Tuning the band gap of WMoS4 (P-6m2) through the pressure

The aim is to find the pressure at which the band gap of WMoS4 (P-6m2) reaches 0.679 eV, within 0.020 eV. Calculations with PBE+D3(BJ) in VASP are used to answer this. At settings other than 0, 2, 4 and 6 GPa, no runs could be done.

The first run, at 0 GPa, gives 0.816 eV. With the first run at the limit of the range and its value too high, only the settings on the far side were left to try. 2 GPa came next and gave 0.685 eV. This is within the tolerance, so the search ended after two runs.